At which share of Zr replaced by Hf does the density of ScZr3N (Cmcm) come to 10.71 g/cm³, within 0.20 g/cm³? The question was answered with PET-OMat-S calculations carried out in UPET. Runs are available at 0, 33.3, 66.7, 83.3 and 100 % and at no other settings, which means the setting in question can only be one of these.

At 33.3 %, the first value obtained is 7.33 g/cm³. This is too low, and since one run alone does not show which way to go, a second run is made at 0 %, giving 5.72 g/cm³. The change took the value further from the target, so the next setting, 66.7 %, lies on the other side. It gives 8.98 g/cm³.

The change went the right way but fell short, and a run further along, at 83.3 %, yields 9.81 g/cm³. Continuing in the same direction, the next run at 100 % gives 10.65 g/cm³. This lies within the tolerance, so the search ends here after five runs.